Which of these 12 crystals of space group Pm reaches a longitudinal speed of sound of 7.71 km/s, to within 0.10 km/s? Candidates were calculated one by one, PET-OMat-S in UPET 0.3.1. Earlier calculations give the following mean nearest-neighbour distances for the candidates:

| candidate | mean nearest-neighbour distance (Å) |
|---|---|
| Ni2Pd2Si3Ge | 2.3740 |
| Al4GaInB2P8 | 2.2120 |
| ZrHfTi2Si4 | 2.5385 |
| Pt3RuSi3Ge | 2.4426 |
| Pd2PtIrSi4 | 2.4283 |
| NiCu2Ag2PdSn2 | 2.7047 |
| Ga4SbAs2P | 2.4707 |
| ZrHfW2Si4 | 2.5514 |
| AlGa5As5N | 2.3101 |
| Co3PtSi2Ge2 | 2.3442 |
| ScAlB2N4 | 1.6049 |
| Zr3VB4 | 2.1207 |

Earlier results for crystals of space group Pm show that those with a larger mean nearest-neighbour distance mostly have a lower longitudinal speed of sound. That guides the choice here.

The calculated longitudinal speed of sound of ZrHfTi2Si4, the first candidate, is 6.61 km/s. Since the value is too low, a smaller mean nearest-neighbour distance is needed. AlGa5As5N, with 2.3101 Å, gives 4.98 km/s. Contrary to the rule of thumb, AlGa5As5N lands further from the target, so more than mean nearest-neighbour distance matters. Since the value is too low, a smaller mean nearest-neighbour distance is needed. ScAlB2N4, with 1.6049 Å, gives 8.81 km/s. The result is too high. Zr3VB4, whose mean nearest-neighbour distance is 2.1207 Å and so larger, gives 7.76 km/s. That is close enough to 7.71 km/s to be within the tolerance, so this crystal is the one sought.